Selection by elastic constant C11 among crystals that contain silver

Target for this search: an elastic constant C11 of 85.5 GPa, within 10.0 GPa, among 13 crystals that contain silver. The candidates are calculated one by one with PET-OMat-S in UPET 0.3.1. Earlier calculations provide the volume per atom for every candidate, as given in the following table.

```
candidate,structure,volume per atom (Å³)
Ag4Pt3Ir,P-6m2,16.266
Nb2AgRu3,R-3m,16.137
AgPb,CsCl type,24.504
TiAl2Ag,P4/mmm,16.255
GaAgHg2Se4,I-42m,28.247
Ni2Ag3,P-3m1,16.364
Ag2F,CdI2 type,15.461
NiAg2Sn,P3m1,18.073
TiGa2Ag,P-6m2,16.830
ZnAgAuGeTe4,I-4,31.241
Ag3Se2,P-42_1m,23.724
AlCu2Ag,F-43m,13.990
MgAgSb,P4/nmm,22.833
```

Among crystals that contain silver, a larger volume per atom has in earlier results mostly gone with a lower elastic constant C11, and the selection is made accordingly.

First, TiAl2Ag was calculated, giving 169.6 GPa.

Too high. Following the rule of thumb, MgAgSb was chosen next for its larger volume per atom of 22.833 Å³, and it gave 73.8 GPa.

Too low. Following the rule of thumb, NiAg2Sn was chosen next for its smaller volume per atom of 18.073 Å³, and it gave 87.2 GPa.

The result matches the target of 85.5 GPa, so this is the crystal that was looked for. The search took three runs.